Among 10 crystals that contain lutetium, which one reaches a band gap of 4.0 eV, within 0.2 eV? Calculations with r2SCAN+rVV10 in VASP 6.6.1 go through them one at a time. Before these calculations, the crystal structures were relaxed with PBEsol.

Each candidate's mean atomic mass is already available. Here they are.

```
candidate              mean atomic mass (u)
LuYSc2O6 (P3m1)                       44.98
LaLuFe4 (F-43m)                       89.54
LuTl3 (Cu3Au type)                   197.03
LuIn3 (Cu3Au type)                   129.86
LuMg6Sc (P-6m2)                       45.72
Lu2O3 (P-3m1)                         79.59
Lu2TaNbSi4O16 (P-4m2)                 41.34
LaLuMgS4 (I4mm)                       66.63
Lu3YMg2 (C2)                         110.40
LuAsO4 (I4_1/amd)                     52.31
```

In earlier results for crystals that contain lutetium, a smaller band gap mostly came with a higher mean atomic mass, so the mean atomic mass serves as a guide.

Candidate one is LuTl3, and it gives 0.0 eV. Too low, so the next pick has a lower mean atomic mass. That is Lu3YMg2, at 110.40 u, and it comes out at 0.0 eV. Since the value falls short, we turn to LuYSc2O6, with a lower mean atomic mass of 44.98 u. The result is 4.1 eV. That matches 4.0 eV closely enough, so this crystal is the one.